The question here is which biaxial strain in the (010) plane gives NdTaO4 (P2/c) a density of 8.227 g/cm³, within 0.010 g/cm³. It is answered by a series of PBEsol calculations in VASP 6.6.1. Calculations are available only at the settings -2, -1, 0, +1 and +2 %.

At 0 %, the first calculation yields 8.330 g/cm³.

At this stage the value was too high. It is known that stretching a crystal usually lowers its density. The search therefore turned to +2 %, and the result was 8.221 g/cm³. That result is within the tolerance, and the search is complete after two runs.